Which of 9 crystals of space group P4/mmm has an effective electron mass of 0.393 mₑ, within 0.020 mₑ? I calculate the effective electron mass with WC in SIESTA, one candidate at a time. All calculations start from structures relaxed with another method, PBE.

Here is the minimum direct gap of each candidate, as known from previous calculations.

```
candidate	minimum direct gap (eV)
BaCaHf2O6	3.537
Ba2TaGaO6	1.687
Ba2NbInO6	1.344
Ba2TaInO6	1.862
Sr2ZrTiO6	2.338
HfTiPb2O6	1.664
Ba2ZrPbO6	1.284
Ba4Hf5PbO15	3.374
BaCaSn2O6	0.612
```

Among crystals of space group P4/mmm, earlier results show that a larger minimum direct gap mostly comes with a larger effective electron mass. So I use the minimum direct gap to decide which candidate to try.

My first calculation is for HfTiPb2O6, which gives 0.750 mₑ.

This is too high, so I take a crystal with a smaller minimum direct gap next: Ba2ZrPbO6, whose minimum direct gap is 1.284 eV. It gives 0.276 mₑ.

I draw a straight line through the last two points and read off a minimum direct gap of about 1.378 eV. Among those left, Ba2NbInO6 (1.344 eV) is nearest, and I get 0.434 mₑ.

After three runs, I have not found the crystal I am looking for. The results so far and the rule that guided the search put its minimum direct gap between 1.284 eV and 1.344 eV, but none of the candidates I have not yet tried falls in that range. The closest result was for Ba2NbInO6, at 0.434 mₑ.